Screening crystals that contain cadmium by longitudinal speed of sound

Which of 13 crystals that contain cadmium has a longitudinal speed of sound of 5.37 km/s, within 0.10 km/s? We calculate the longitudinal speed of sound with SevenNet-0 in SevenNet, one candidate at a time.

From earlier calculations, the candidates have the following values of volume per atom.

| candidate | volume per atom (Å³) |
|---|---|
| Cd3Pb3Te3Se2S (Cm) | 28.56 |
| MgZn3Cd2O6 (R3) | 13.82 |
| MgZn6CdO8 (Cm) | 12.91 |
| HfCdN2 (P3m1) | 13.81 |
| RbCdF3 (cubic perovskite) | 18.32 |
| Cd2HgTe3 (Imm2) | 36.62 |
| Mg3Zn4CdO8 (Pm) | 12.84 |
| Mg4CdO5 (Immm) | 10.53 |
| ZnCd2TeSeS (Pmm2) | 28.44 |
| Mn3CdGe2 (P6/mmm) | 16.54 |
| Mg3CdN (Pm-3m) | 17.19 |
| ZnCd6Hg3Te8Se2 (C2) | 34.49 |
| Cd4TeSeS2 (P1) | 29.47 |

In earlier results for crystals that contain cadmium, the volume per atom and the longitudinal speed of sound mostly move in opposite directions, so a larger volume per atom points to a lower longitudinal speed of sound. This guides the choice. We begin with Cd4TeSeS2. Its longitudinal speed of sound comes out as 3.36 km/s. The value lies below the target. We therefore choose a crystal with a smaller volume per atom, namely Mn3CdGe2 (16.54 Å³), which gives 4.39 km/s. The value falls short of the target, so we go to a smaller volume per atom. For Mg4CdO5 (volume per atom 10.53 Å³), the result is 7.30 km/s. The linear estimate from the last two results is a volume per atom of about 14.52 Å³. The closest remaining candidate is MgZn3Cd2O6, with 13.82 Å³, and it yields 5.32 km/s. This crystal is the one we were looking for, so the search ends after four runs.